**Which of the crystals of space group P3m1 has the wanted band gap**

Here is a search problem. Which of these 9 crystals of space group P3m1 has a band gap of 0.26 eV to within 0.03 eV? We answer it with VASP 6.6.1 at the vdW-DF-cx level, one candidate after another. The structures used here were relaxed beforehand with PBEsol. We already know the mean atomic mass of every candidate, as listed below.

| candidate | mean atomic mass (u) |
|---|---|
| CdPbSe2 | 119.39 |
| CdPbTe2 | 143.70 |
| Si4GeC | 32.83 |
| Al3AsN2 | 30.65 |
| CdPbS2 | 95.93 |
| MnFe2CoGe2 | 61.80 |
| Zn5SnS6 | 53.16 |
| MnCoRu2Ge2 | 76.88 |
| CdHgS2 | 94.28 |

This trend holds for crystals of space group P3m1 in earlier results: a higher mean atomic mass mostly comes with a larger band gap. It helps us decide which candidate to try. The first candidate is CdPbTe2. Its band gap comes out as 0.69 eV. Since the result exceeds the target, the next candidate has a lower mean atomic mass. This is CdPbS2 (95.93 u), which gives 1.10 eV. This time the rule of thumb failed: CdPbS2 took us further from the target. The mean atomic mass alone does not decide the outcome. Since the result exceeds the target, the next candidate has a lower mean atomic mass. This is Al3AsN2 (30.65 u), which gives 0.00 eV. Drawing a straight line through the last two points, we expect the target near a mean atomic mass of 46.08 u. The closest candidate left is Zn5SnS6, at 53.16 u. Its result is 0.27 eV. This crystal fits the target, and the search is done.